The search is for one of 14 crystals that contain gallium with a band gap of 1.54 eV, give or take 0.10 eV. Each candidate is calculated in turn with PBEsol in SIESTA. The atomic positions and cell shapes come from an earlier relaxation with r2SCAN.

Each candidate's mean atomic mass is known in advance, as the table shows:

\begin{tabular}{lr}
\hline
candidate & mean atomic mass (u) \\
\hline
HfZn3Ga3 (R-3m) & 83 \\
Hf5Ga3 (P6\_3/mcm) & 138 \\
Li4AlGa3O8 (P1) & 24 \\
ScGaO3 (R32) & 33 \\
LaYGa2O6 (R32) & 46 \\
GaAl3N4 (Cm) & 26 \\
Li2Mn3GaO8 (R-3m) & 27 \\
Nb12Al2GaSn (Fm-3) & 85 \\
AlGa2InSb4 (P1) & 96 \\
Ga2PN (Pmc2\_1) & 46 \\
LiGaO2 (Pna2\_1) & 27 \\
GaInSb2 (R3m) & 107 \\
AlGa3B2N6 (Cm) & 28 \\
Ga2CdSe4 (I-4) & 81 \\
\hline
\end{tabular}

Previous results give us a rule of thumb for crystals that contain gallium. When their mean atomic mass is higher, their band gap is mostly smaller, and this guides the choice. First up is GaInSb2, and its band gap is 0.00 eV. Since the value falls short, we look for a lower mean atomic mass and choose Ga2CdSe4, with 81 u. Its result is 1.48 eV. That settles it: this crystal is the one we were after.